### Search of crystals of space group R3m by bulk modulus

Task: among 11 crystals of space group R3m, find one with a bulk modulus of 74.27 GPa, within 5.00 GPa. Each candidate is calculated in turn with PET-OMat-S in UPET 0.3.1.

Earlier calculations give the volume per atom of each candidate. The table lists them.

```
candidate    volume per atom (Å³)
GaIn4Sb3As2                32.675
AlCu2Ir                    13.066
MgCdCu2O4                  12.960
Al2CuAg2                   15.966
NiCuRu2                    12.813
KCrSeS                     22.258
ZnAlPS                     20.527
Ge4PbC5                    13.448
Si3Ge5Sn2                  24.984
Li2MnCo3O8                  9.783
MnCo2Pd2                   13.362
```

For crystals of space group R3m, those with a larger volume per atom mostly have a lower bulk modulus. This guides the choice.

MgCdCu2O4 is calculated first. Its bulk modulus is 111.66 GPa. That is too high. So a crystal with a larger volume per atom is next: Al2CuAg2, with 15.966 Å³. It gives 96.47 GPa. A linear estimate from the last two results gives a volume per atom of about 20.359 Å³. The closest remaining candidate is ZnAlPS (20.527 Å³). Its result is 73.94 GPa. This crystal fits. The search stops here.